This section searches 12 crystals of space group P3m1 that contain nitrogen for one with a density of states near the Fermi level of 0.198 states/eV per atom, within 0.020 states/eV per atom, calculating one candidate at a time with PBE in VASP. For each candidate, earlier calculations provide the volume per atom:

```
candidate,volume per atom (Å³)
Al3GaPN3,12.83
TiWN,12.28
Ta3NbC2N2,13.66
TiMo3CN3,10.15
MgGeSbN,21.31
ZrHf2CN2,12.16
In3As2N,24.79
HfTiMoN3,10.50
CdGeN2,14.05
GaInAs2N4,14.28
Ti2NbCN2,10.19
Ga2PN,16.14
```

Guiding the choice is a trend seen in earlier results for crystals of space group P3m1 that contain nitrogen: a larger volume per atom mostly goes with a lower density of states near the Fermi level.

1. First comes Ga2PN, whose density of states near the Fermi level comes out as 0.084 states/eV per atom.
2. Since the result is too low, the next candidate has a smaller volume per atom. Ta3NbC2N2, with 13.66 Å³, gives 0.593 states/eV per atom.
3. Next is GaInAs2N4, with a volume per atom of 14.28 Å³, closest among the remaining candidates to the estimate of 15.58 Å³ from a straight line through the last two results. It gives 0.128 states/eV per atom.
4. Too low. Moving to a smaller volume per atom, the next choice is CdGeN2 (14.05 Å³), which yields 0.135 states/eV per atom.

Search outcome: the results so far and the rule guiding the search indicate that the wanted crystal should have a volume per atom between 13.66 Å³ and 14.05 Å³. None of the untried candidates falls in that range. The closest value found was that of CdGeN2, at 0.135 states/eV per atom, after four runs.